Screening of crystals of three elements for a given estimated Vickers hardness

Among 9 crystals of three elements, we searched for one with an estimated Vickers hardness of 7.82 GPa to within 0.10 GPa. Each candidate was calculated in turn with PBEsol+D3 as implemented in SIESTA.

Earlier calculations provide the bulk modulus for every candidate. These values are given in the following table.

```
candidate         bulk modulus (GPa)
GaAlSb2 (P3m1)                 55.22
Ga3InAs4 (P-43m)               70.03
Ga3AlAs4 (P-43m)               72.97
Ga3BAs4 (P-43m)                82.22
In3AsP2 (C222_1)               64.03
Al3AsP2 (Imm2)                 82.17
In3AsP2 (Imm2)                 64.25
Al2SbAs (P3m1)                 63.46
GaAlN2 (P3m1)                 200.46
```

In earlier results for crystals of three elements, crystals whose bulk modulus is higher mostly have a higher estimated Vickers hardness. We rely on this trend when selecting candidates.

We started with Al2SbAs, which gave 4.93 GPa. Since the value was below the target, we chose a crystal with a higher bulk modulus. The choice was Ga3BAs4, at 82.22 GPa, which gave 7.79 GPa. It is therefore the crystal that was looked for. The search required two runs.